For NiPdPt2Si4 (Pm), which strain along [001] under uniaxial stress brings the volume per atom to 14.55 Å³, give or take 0.01 Å³? We find out by running PET-OMat-S in UPET 0.3.1. In this set of calculations, runs are possible at -1, 0, +1 and +2 % and nowhere in between.

We start at 0 % and get 14.50 Å³. We are too low at the moment. Recall that stretching a crystal usually gives it more volume. Following that, we try +1 % next, which gives 14.55 Å³. That is within the tolerance, so the search ends here after two runs.